Among 13 crystals of space group R3m that contain sulfur, which one has an elastic constant C12 of 63 GPa, to within 1 GPa? Candidates are calculated one after the other with PET-OMat-S in UPET 0.3.1.

The mean nearest-neighbour distance of each candidate is known from earlier calculations and is listed below.

```
candidate   mean nearest-neighbour distance (Å)
MgZn2Cd2S5                                 2.42
ZnAlSbS                                    2.44
ZnAlPS                                     2.34
Zn3Cd2SeS4                                 2.42
SnPbSeS                                    2.97
ZrSeS                                      2.62
PbSnS3                                     2.64
ZnAlAsS                                    2.38
Ni2SeS                                     2.29
NbInCS                                     2.39
Mg2Zn5Te6S                                 2.64
CaSnS3                                     2.68
ZnPbS2                                     2.49
```

Earlier results for crystals of space group R3m that contain sulfur show that those with a larger mean nearest-neighbour distance mostly have a lower elastic constant C12. This relation is used to guide the choice of candidates.

The first candidate is ZrSeS, whose elastic constant C12 comes out as 24 GPa. As the result is too low, a candidate with a smaller mean nearest-neighbour distance is taken next. For ZnAlPS (2.34 Å), the calculation gives 46 GPa. Being below the target, this result points to a crystal with a smaller mean nearest-neighbour distance. Ni2SeS, whose mean nearest-neighbour distance is 2.29 Å, gives 63 GPa. The value agrees with the target of 63 GPa within the tolerance, so this crystal is the one being looked for.